# Identification of a crystal with a given change in volume per atom among cadmium-doped crystals

The target is a change in volume per atom of 4.9 %, with a tolerance of 0.2 %, and the candidates are 10 cadmium-doped crystals. Their change in volume per atom is calculated individually with PBE in the unnamed plane-wave code. The distance to the site's neighbours of each candidate is known from earlier calculations and is listed in the following table.

| candidate | crystal structure | defect | mean distance to neighbours (Å) |
|---|---|---|---|
| GaBO3 | R-3c | Cd-doped, cell of 40 atoms | 2.0484 |
| InSb | Cmcm | Cd-doped, cell of 24 atoms | 3.1578 |
| Al2Ga3SbAs4 | R3m | Cd-doped, cell of 30 atoms | 2.6270 |
| AlIr | P3m1 | Cd-doped, −3% biaxial strain in the (0001) plane, cell of 32 atoms | 2.7482 |
| MgIn3 | I4/mmm | Cd-doped, cell of 36 atoms | 3.2664 |
| Al2GaInO6 | Cm | Cd-doped, cell of 30 atoms | 2.3009 |
| AlGa5P6 | P3m1 | Cd-doped, cell of 48 atoms | 2.5178 |
| NaSrIn3P4 | P-43m | Cd-doped, cell of 36 atoms | 2.5627 |
| AlN | zinc blende | Cd-doped, cell of 54 atoms | 2.1641 |
| Cr4AlCuS8 | F-43m | Cd-doped, cell of 28 atoms | 2.6201 |

Earlier results for cadmium-doped crystals show that those with a larger distance to the site's neighbours mostly have a smaller change in volume per atom. This guides the choice of the next candidate.

For Cd-doped AlGa5P6, the first candidate, the calculation gives 0.8 %. Since the value is too low, the search moves to a smaller distance to the site's neighbours and takes Cd-doped GaBO3 (2.0484 Å), which yields 4.9 %. This is the crystal that was looked for, and the search stops here.